### A crystal with the wanted band gap among crystals of space group R3 that contain oxygen

The task is to find, among 11 crystals of space group R3 that contain oxygen, one with a band gap of 2.67 eV within 0.20 eV. The band gap is calculated with r2SCAN in VASP 6.6.1, candidate by candidate.

The formation energy of each candidate is known from earlier calculations:

| candidate | formation energy (eV/atom) |
|---|---|
| LuSc2AlO6 | -3.6950 |
| CsCdN3O6 | -0.7254 |
| LaLuScAlO6 | -3.5701 |
| CsCdAs3O6 | -1.4013 |
| Sc2SnPbO6 | -2.6804 |
| CsCdP3O6 | -1.8737 |
| CsKSnH6O6 | -1.4384 |
| LiAgBi2O6 | -0.9991 |
| BaCaScNbO6 | -3.4225 |
| Nb3MoO6 | -2.2862 |
| NaTi2BiO6 | -2.6852 |

In earlier results for crystals of space group R3 that contain oxygen, the band gap is mostly smaller where the formation energy is higher. This is used to pick candidates.

1. The first candidate is NaTi2BiO6, with a band gap of 3.03 eV.
2. Since the value is too high, we pick Nb3MoO6, whose formation energy is higher at -2.2862 eV/atom. The result is 0.00 eV.
3. Linear estimate from the last two results: formation energy about -2.6378 eV/atom. Nearest remaining: Sc2SnPbO6, with -2.6804 eV/atom, giving 2.79 eV.

That matches the target of 2.67 eV, so this crystal is the one sought. The search ends after three runs.